Which of 8 crystals of space group R3 has a shear modulus of 71.7 GPa, within 2.0 GPa? The shear modulus is calculated with SevenNet-0 in SevenNet 0.13.0, one candidate at a time. The table lists the formation energy of each candidate, taken from earlier calculations.

```
candidate	formation energy (eV/atom)
LuScAlInO6	-2.867
ScAl2SbO6	-2.631
NaLiMgC2O6	-1.958
GaBi3O6	-1.337
ScAl2RuO6	-2.524
Li7HfO6	-2.153
Co6PdPtSi8	-0.552
MgZnSiGeO6	-2.154
```

Among crystals of space group R3, a higher formation energy has mostly gone with a lower shear modulus in earlier results. The choice of candidates follows this.

For the first candidate, ScAl2SbO6, the calculated shear modulus is 75.7 GPa.

To bring the value down, a candidate with a higher formation energy is taken: ScAl2RuO6, at -2.524 eV/atom. The result is 70.8 GPa.

The result matches the target of 71.7 GPa within the tolerance. This crystal is the one looked for.